Selection among crystals that contain carbon by maximum zone-centre phonon frequency without LO shift

The aim is to identify, among 9 crystals that contain carbon, a crystal whose maximum zone-centre phonon frequency without LO shift is 747.3 cm⁻¹ within 20.0 cm⁻¹. Candidates are calculated sequentially with PET-OMat-S, using UPET 0.3.1.

Earlier calculations give the following values of mean nearest-neighbour distance for the candidates.

```json
[
  {"candidate": "ZrMnC", "structure": "I-4m2", "mean nearest-neighbour distance (Å)": 2.086},
  {"candidate": "Ta3Mo3Si2C4", "structure": "P3m1", "mean nearest-neighbour distance (Å)": 2.247},
  {"candidate": "Zr2Ga6C", "structure": "Fm-3m", "mean nearest-neighbour distance (Å)": 2.359},
  {"candidate": "TaNbC", "structure": "P3m1", "mean nearest-neighbour distance (Å)": 2.194},
  {"candidate": "GeSn2C", "structure": "P-4m2", "mean nearest-neighbour distance (Å)": 2.382},
  {"candidate": "TaNb3C4", "structure": "Cmmm", "mean nearest-neighbour distance (Å)": 2.240},
  {"candidate": "ZrSi4C5", "structure": "P3m1", "mean nearest-neighbour distance (Å)": 1.929},
  {"candidate": "TaVCN", "structure": "P3m1", "mean nearest-neighbour distance (Å)": 2.145},
  {"candidate": "Ca2Y2As2C", "structure": "P-6m2", "mean nearest-neighbour distance (Å)": 2.685}
]
```

Earlier results show that for crystals that contain carbon the maximum zone-centre phonon frequency without LO shift is mostly lower when the mean nearest-neighbour distance is larger. The choice of candidates follows this trend.

1. The first calculation, for Ca2Y2As2C, gives 382.1 cm⁻¹.
2. This is below the target, so a crystal with a smaller mean nearest-neighbour distance is taken next: Ta3Mo3Si2C4, with a mean nearest-neighbour distance of 2.247 Å. It gives 652.9 cm⁻¹.
3. A straight line through the last two results places the target at a mean nearest-neighbour distance of about 2.094 Å. Of the remaining candidates, ZrMnC comes closest, at 2.086 Å, and gives 703.3 cm⁻¹.
4. A linear estimate from the last two results puts the target near a mean nearest-neighbour distance of 1.945 Å. The nearest remaining candidate is ZrSi4C5 (1.929 Å), which yields 867.9 cm⁻¹.

With a target of 747.3 cm⁻¹, the search yields no match after four runs. The results and the guiding rule indicate a mean nearest-neighbour distance between 1.929 Å and 2.086 Å for the wanted crystal, but the untried candidates all lie outside this interval. The result nearest to it was that of ZrMnC, 703.3 cm⁻¹.